I searched 10 crystals of space group Immm for a minimum direct gap of 4.2 eV, allowing 0.1 eV either way, calculating one candidate at a time with HSE06 in VASP. Before these calculations, the crystal structures were relaxed with PBEsol. The table below gives the known mean atomic mass of every candidate.

| candidate | mean atomic mass (u) |
|---|---|
| Ti3GeO8 | 28.7 |
| Sc2InN3 | 41.1 |
| Al2GaN3 | 27.6 |
| Hf2SeN2 | 92.8 |
| Mg2SnSe3 | 67.4 |
| Ca2MgSe3 | 56.9 |
| Hf3GeO8 | 61.3 |
| Ca2MgO3 | 25.4 |
| KNa2Cl3 | 31.9 |
| Ca2MgS3 | 33.4 |

Earlier results show that, among crystals of space group Immm, a higher mean atomic mass mostly goes with a smaller minimum direct gap. This guided which candidate I tried next. First I calculated Hf2SeN2 and got 2.9 eV. To bring the value up, I turned to a crystal with a lower mean atomic mass. That was Mg2SnSe3, at 67.4 u, which gave 1.4 eV. Mg2SnSe3 did not follow the rule of thumb: its result moved away from the target. So the mean atomic mass is only part of the picture, and the search continued. Since the result was too low, the next candidate needed a lower mean atomic mass. I chose Ca2MgO3, with 25.4 u, and got 5.9 eV. Following a straight line through the last two results leads to a mean atomic mass of about 41.3 u. I ran Sc2InN3, the nearest remaining candidate at 41.1 u, and obtained 2.9 eV. From a linear estimate through the last two results, the target lies near a mean atomic mass of 34.3 u. The closest remaining candidate is Ca2MgS3, at 33.4 u. It gave 4.3 eV. That matches the target of 4.2 eV within the tolerance, which makes this crystal the one sought. The search took five runs.